The search covers 12 crystals that contain nickel. The goal is an elastic constant C11 within 8 GPa of 304 GPa, computed with LDA in CP2K 2026.2 for one candidate after another. From earlier calculations, the candidates have the following formation energies:

| candidate | structure | formation energy (eV/atom) |
|---|---|---|
| NiCu2Hg | P4/mmm | 0.06 |
| TiNiSi | half-Heusler | -0.82 |
| NiTe2 | Pa-3 | -0.12 |
| Al2Ni | antifluorite | -0.45 |
| NiGe2 | fluorite | -0.13 |
| Ni2Sn | P6_3/mmc | -0.09 |
| NiSnSb | half-Heusler | -0.01 |
| NiO | R-3m | -0.79 |
| Ni3Si | Cu3Au type | -0.51 |
| NiS | rock salt | -0.40 |
| NiSe | rock salt | -0.12 |
| ZrNi3 | Cu3Au type | -0.47 |

Earlier calculations on crystals that contain nickel show formation energies and elastic constants C11 mostly moving in opposite directions: a higher formation energy tends to come with a lower elastic constant C11. The search relies on this.

NiSnSb is calculated first and gives 158 GPa. To raise the value, the next choice has a lower formation energy: Ni3Si, with -0.51 eV/atom, giving 387 GPa. A straight line through the two latest results reaches the target at a formation energy near -0.33 eV/atom. NiS has the closest formation energy of the remaining crystals, -0.40 eV/atom, and yields 244 GPa. A straight line through the last two results puts the target at a formation energy of about -0.45 eV/atom. Of the remaining candidates, Al2Ni comes nearest (-0.45 eV/atom) and gives 212 GPa. Contrary to what its formation energy suggests, the value for Al2Ni moved away from the target. Factors other than the formation energy matter, and the search goes on. Since the value falls short of the target, we pick ZrNi3, with a lower formation energy of -0.47 eV/atom. Its result is 305 GPa. That matches the target of 304 GPa, and the search among the crystals stops here.